Searching crystals that contain sulfur for a chosen effective electron mass

Which of 8 crystals that contain sulfur has an effective electron mass of 0.061 mₑ, within 0.008 mₑ? To find out, we calculate the effective electron mass with PBEsol+D3 in SIESTA 5.4.2, one candidate at a time. These calculations start from structures that had already been relaxed with another method, r2SCAN. The minimum direct gap of every candidate is known from previous calculations. Here they are:

| candidate | structure | minimum direct gap (eV) |
|---|---|---|
| Cd6TeSe3S2 | Pm | 0.4 |
| Ga2GeS | I-42d | 0.8 |
| Zn2SeS | P3m1 | 1.7 |
| Zn3Hg2SeS4 | R3m | 0.4 |
| AlGaAg2S4 | I-4 | 1.6 |
| La4SeS3O4 | Cm | 1.7 |
| Zn2SeS | R3m | 1.6 |
| Al2CdS4 | I-4 | 2.9 |

For crystals that contain sulfur, earlier results show that minimum direct gap and effective electron mass tend to rise together: a larger minimum direct gap mostly means a larger effective electron mass. We use this to pick the next candidate.

AlGaAg2S4 goes first, and its effective electron mass comes out at 0.187 mₑ.

The result is above the target, so we turn to a crystal with a smaller minimum direct gap, namely Ga2GeS (0.8 eV), which gives 0.061 mₑ.

With this result, the search is over: this is the crystal we wanted, found after two runs.